To find a crystal with a formation energy of -0.257 eV/atom (within 0.009 eV/atom) among 10 crystals of space group Immm that contain cobalt, I ran r2SCAN calculations in the unnamed plane-wave code, one candidate after another. The candidates' mean nearest-neighbour distances, from calculations done earlier, are set out in this table:

\begin{tabular}{lr}
\hline
candidate & mean nearest-neighbour distance (Å) \\
\hline
CoNi4Si10 & 2.3014 \\
CoIr2Si6 & 2.3360 \\
CoWMo2Si8 & 2.5353 \\
Th2CoN3 & 2.1330 \\
CoNi2Si6 & 2.3011 \\
Co2MoB4 & 1.9258 \\
Al2InFe3Co6 & 2.4373 \\
Co2RuSi6 & 2.3193 \\
CoW2B2 & 2.0955 \\
TaNbCoRu5 & 2.7114 \\
\hline
\end{tabular}

I chose candidates with one trend in mind: in earlier results for crystals of space group Immm that contain cobalt, those with a larger mean nearest-neighbour distance tend to have a higher formation energy.

I started with CoNi4Si10, which came out at -0.392 eV/atom. Too low, so I moved to a crystal with a larger mean nearest-neighbour distance, namely CoIr2Si6 (2.3360 Å), which gave -0.481 eV/atom. CoIr2Si6 went the wrong way, contrary to the rule of thumb, which shows that the mean nearest-neighbour distance is not the whole story. Since the result is below the target, I picked Al2InFe3Co6, whose mean nearest-neighbour distance is larger, at 2.4373 Å. It came out at -0.252 eV/atom. So this is the crystal in question, and the search ended after three runs.